## Screening crystals that contain selenium by c-axis Drude plasma energy

Among 12 crystals that contain selenium, we look for one with a c-axis Drude plasma energy of 3.101 eV ± 0.200 eV. Candidates are calculated one by one with PBE in VASP 6.6.1. Each candidate's volume per atom is already available from earlier calculations, as shown here.

<table>
<tr><th>candidate</th><th>volume per atom (Å³)</th></tr>
<tr><td>TaInSe2 (P-6m2)</td><td>24.5</td></tr>
<tr><td>IrSe2 (rutile)</td><td>21.3</td></tr>
<tr><td>AlNi2Se2 (I4/mmm)</td><td>17.7</td></tr>
<tr><td>VSe (NiAs type)</td><td>17.8</td></tr>
<tr><td>NiSe (NiAs type)</td><td>15.5</td></tr>
<tr><td>TlNi2Se2 (I4/mmm)</td><td>20.6</td></tr>
<tr><td>Ni3Se2 (R32)</td><td>15.3</td></tr>
<tr><td>KNi2Se2 (I4/mmm)</td><td>20.6</td></tr>
<tr><td>FeSe (NiAs type)</td><td>15.9</td></tr>
<tr><td>CoPtSe2 (R-3m)</td><td>18.4</td></tr>
<tr><td>CaCuSe2 (P4/mmm)</td><td>23.5</td></tr>
<tr><td>CsNi2Se2 (I4/mmm)</td><td>23.5</td></tr>
</table>

Earlier results for crystals that contain selenium show that those with a larger volume per atom mostly have a lower c-axis Drude plasma energy. This guides the choice.

1. For CsNi2Se2, the first candidate, the calculated c-axis Drude plasma energy is 1.359 eV.
2. To raise the value, the next choice has a smaller volume per atom: KNi2Se2, with 20.6 Å³, giving 2.131 eV.
3. Drawing a straight line through the last two points gives a volume per atom of about 17.0 Å³ for the target. AlNi2Se2, with 17.7 Å³, is the nearest remaining candidate and gives 3.921 eV.
4. A linear estimate from the last two results places the target near a volume per atom of 19.0 Å³. The closest candidate left is CoPtSe2, at 18.4 Å³, which yields 3.084 eV.

That matches the target of 3.101 eV, and the search among the crystals stops here.